Goal of this search: a minimum optical phonon frequency of 62.59 cm⁻¹ for SiSn (Fmmm), with a tolerance of 0.60 cm⁻¹. The setting varied is biaxial strain in the (010) plane. Calculations use PBEsol in VASP. Each run must use one of the listed settings. These are -3.6, -2.4, -1.2 and 0 %.

Run one is at -3.6 %. It yields 54.45 cm⁻¹. The first run used the setting at one end of the range. Its result was too low. Only settings on one side remain, so -2.4 % comes next. It gives 55.77 cm⁻¹. Still short of the target. Going further, to 0 %, gives 66.18 cm⁻¹. Next comes a linear estimate. The last two runs point to about -0.8 %. At -1.2 %, the closest setting, the result is 62.44 cm⁻¹. This is within the tolerance. The search ends.